The task is to find the thickness of a film with (11-20) faces that brings the minimum direct gap of AlBN2 (P3m1) to 2.23 eV, within 0.04 eV. Each run uses LDA in VASP. Before these calculations, a relaxation with PBEsol fixed the crystal structures. Only the settings 4.3, 5.7, 7.1 and 8.6 Å are available for this search.

Starting at 4.3 Å, the calculation gives 1.86 eV. The first result, from a setting at the end of the range, lies below the target. The remaining settings all lie on one side, and the search picks 5.7 Å from them. This run returns 2.25 eV. This meets the target of 2.23 eV within the tolerance, so no further run follows.